I searched for the strain along [0001] under uniaxial stress at which the c-axis product of resistivity and mean free path of Cd (hcp) is 11.187 ×10⁻¹⁶ Ω m², give or take 0.030 ×10⁻¹⁶ Ω m², using PBEsol in the unnamed plane-wave code. Only -0.8, 0, +0.8 and +1.6 % are available as settings for these runs.

Starting at 0 %, the calculation gave 11.496 ×10⁻¹⁶ Ω m².

The value was above the target, so I added a run at -0.8 % to see the direction. That gave 11.207 ×10⁻¹⁶ Ω m².

That was close enough, so the search ended after two runs.